The task is to find the strain along [001] under uniaxial stress at which the volume per atom of Cs2RuCl6 (Fm-3m) reaches 28.681 Å³, within 0.010 Å³, using PBEsol calculations in GPAW. Only the settings -0.75, 0, +0.75 and +1.5 % were available for the runs.

Starting at 0 %, the calculation gives 28.527 Å³. It is known that stretching a crystal usually gives it more volume. With the current value too low, this points to +1.5 %, and the result there is 28.687 Å³. With this value inside the tolerance, the search stops after two runs. For exactly 28.681 Å³, interpolation between the runs gives about +1.444 %.